Finding the share of In replaced by Lu that gave GaIn3O6 (R3) a set band gap

Goal: a band gap of 3.19 eV (within 0.10 eV) for GaIn3O6 (R3), to be reached by adjusting the share of In replaced by Lu. All runs used SCAN in GPAW 26.7.0. The calculations started from structures already relaxed with PBEsol. Runs were possible only at 0, 33.3, 66.7 and 100 %.

Started at 0 %. Result: 1.91 eV. The result of the first run, made at an end of the range of settings, was too low. That left only the settings on one side. 66.7 % was tried next and gave 3.23 eV. The search ended here, since the result was inside the tolerance. Total: two runs.